This entry searches 9 crystals of space group Pm for a minimum direct gap of 1.12 eV, within 0.03 eV. Each candidate is calculated in turn with HSE06@PBE in GPAW. All calculations start from structures that had been relaxed with rVV10. Known values of mean atomic mass for the candidates:

| candidate | mean atomic mass (u) |
|---|---|
| Sn4TeSeS2 | 93.19 |
| Sn4Se3S | 92.98 |
| WMo3S12 | 53.53 |
| Ge3SnTe2Se2 | 93.72 |
| Sn4TeSeSO | 91.18 |
| Ge4Se3S | 69.94 |
| Ge3SnSe2S2 | 69.83 |
| GeSnTeSe | 99.48 |
| Pb4Te2SeS | 149.38 |

Within crystals of space group Pm, the minimum direct gap is mostly smaller where the mean atomic mass is higher. Earlier results show this trend. It guides which candidate comes next.

1. Pb4Te2SeS is calculated first. It gives 0.86 eV.
2. Too low. Ge3SnTe2Se2 is chosen next for its lower mean atomic mass of 93.72 u. The result is 1.00 eV.
3. The value falls short. Moving to a lower mean atomic mass, the next candidate is Sn4TeSeSO (91.18 u). It gives 1.11 eV.

This crystal is the match. The search took three runs.